Finding a chosen Debye temperature in one of the crystals that contain nitrogen

The task is to find a crystal with a Debye temperature of 661.79 K, within 10.00 K, among 12 crystals that contain nitrogen. Calculations run one by one with SevenNet-0 in SevenNet. Already available for all candidates: the mean atomic mass.

| candidate | structure | mean atomic mass (u) |
|---|---|---|
| Ta3Nb2N5 | P-6m2 | 80 |
| Zr2SeN | P4/mmm | 69 |
| Sc5InN6 | C2/m | 35 |
| ZrHfW2N4 | P-3m1 | 87 |
| Ti3CrN4 | C2/m | 31 |
| ZrTiCrN3 | I4mm | 39 |
| Sc4InN5 | R-3m | 36 |
| HfN | zinc blende | 96 |
| HfMoN2 | Pmm2 | 76 |
| ZrTi2NbN4 | P4/mmm | 42 |
| HfNbN2 | P-3m1 | 75 |
| Hf2Ti2TaN5 | R3m | 70 |

Among crystals that contain nitrogen, a higher mean atomic mass mostly goes with a lower Debye temperature. This is known from earlier results. The search uses it to pick candidates.

The first candidate is ZrTi2NbN4. Its Debye temperature comes out as 636.13 K.

The value is too low, so the search moves to a lower mean atomic mass. ZrTiCrN3 has 39 u, and its result is 573.42 K.

Unexpected: ZrTiCrN3 ends up further from the target. The mean atomic mass is not the whole story. The search continues. Since the value fell short of the target, the next candidate was chosen with a lower mean atomic mass. The calculation for Ti3CrN4 (31 u) yielded 678.74 K.

Linear estimate: mean atomic mass about 32 u. Closest left: Sc5InN6, at 35 u. Value: 659.04 K.

This is the crystal the search was for. The search ends.